## ZrTiSe2S2 (P3m1): locating the biaxial strain in the (0001) plane that yields a chosen mean nearest-neighbour distance

Using PBE+D3(BJ)-ATM in the unnamed plane-wave code, runs on ZrTiSe2S2 (P3m1) are made at several values of biaxial strain in the (0001) plane until the mean nearest-neighbour distance comes to 2.5208 Å, within 0.0010 Å. The accessible settings are limited to -4.5, -3, -1.5 and 0 %, and the answer is therefore confined to these values.

The series began at 0 %, with a result of 2.5303 Å.

Given that stretching a crystal usually moves its atoms apart, a value that is too high indicates on which side the next setting should lie. Accordingly, -3 % was chosen and gave 2.5099 Å.

The last two results, joined by a straight line, indicate roughly -1.4 %. At -1.5 %, the closest setting, the result was 2.5205 Å.

This meets the target of 2.5208 Å: at -1.5 %, the result is 2.5205 Å. The search took three runs.